### Selecting among crystals of space group Cm that contain sulfur by formation energy

Here the aim is to find, among 10 crystals of space group Cm that contain sulfur, one with a formation energy of -0.828 eV/atom, within 0.010 eV/atom. The calculations use PET-MAD-S 1.6+D3(BJ) in UPET and cover one candidate at a time. The table below lists the volume per atom of each candidate. These values come from earlier calculations.

| candidate | volume per atom (Å³) |
|---|---|
| Hg5PbSe3S3 | 28.42 |
| Zn4TeSeS2 | 22.03 |
| Zn5PbSe3S3 | 22.89 |
| WMoS4 | 17.78 |
| W4TeS7 | 19.06 |
| Ga5InS6 | 22.14 |
| TiMo3Se2S6 | 18.70 |
| Ga6TeSe3S2 | 24.38 |
| Cd5PbSe3S3 | 27.78 |
| Si2SeS3 | 25.53 |

Earlier work on crystals of space group Cm that contain sulfur gives a rule. A larger volume per atom mostly means a higher formation energy. The search follows this rule.

The first candidate is Zn4TeSeS2. Its formation energy comes out as -0.849 eV/atom. This is too low. So the next candidate should have a larger volume per atom. It is Ga5InS6, with a volume per atom of 22.14 Å³. It gives -0.822 eV/atom. This is the crystal that was looked for. The search ends here.